Exercise: adjusting the biaxial strain in the (11-20) plane to set the basal-plane lattice thermal conductivity at 300 K of AlN (wurtzite)

At what biaxial strain in the (11-20) plane does the basal-plane lattice thermal conductivity at 300 K of AlN (wurtzite) reach 364.20 W/(m K), to within 2.00 W/(m K)? We answer this with calculations using r2SCAN in VASP. The runs are restricted to -2.25, -1.5, -0.75 and 0 %, and no other settings can be used.

The first calculation is made at 0 % and gives 348.13 W/(m K). At the extreme setting the value is too low. With no setting further out to try, the search has to continue on the opposite side, and -1.5 % is the next candidate. Its result is 379.73 W/(m K). A straight line through the last two runs reaches the target at about -0.76 %. The nearest available setting is -0.75 %, which gives 364.28 W/(m K). As this falls within the tolerance, we stop the search, having made three runs in total.